This section describes a search: at which strain along [1-100] under uniaxial stress does the volume per atom of MoS2 (P6_3/mmc) come to 17.187 Å³, within 0.020 Å³? The calculations were done with PBE+D3(BJ), using VASP 6.6.1. Keep in mind that calculations can be run only at -1.6, -0.8, 0, +0.8 and +1.6 %, so the answer has to be one of these settings.

Our starting point is 0 %, which gives 17.265 Å³.

The result so far is too high, and stretching a crystal usually gives it more volume. On that basis the search continues with -1.6 %, which returns 17.090 Å³.

From the last two runs, a linear estimate gives about -0.71 %. At -0.8 %, the nearest available setting, the result is 17.177 Å³.

This is within the tolerance, so the search ends here.